For MnMoGe2 (P2_1), we search for the biaxial strain in the (001) plane that gives a strain normal to the plane of 0.67 %, within 0.10 %, using PBE as implemented in VASP. We compute this quantity only at -2, -1, +1 and +2 %.

The search begins at +2 %, which yields −1.29 %.

With the current value too low, we turn to −1 %, because a crystal that is stretched in a plane usually gets thinner across it. This run yields 0.69 %. With this value inside the tolerance around the target of 0.67 %, the search concludes.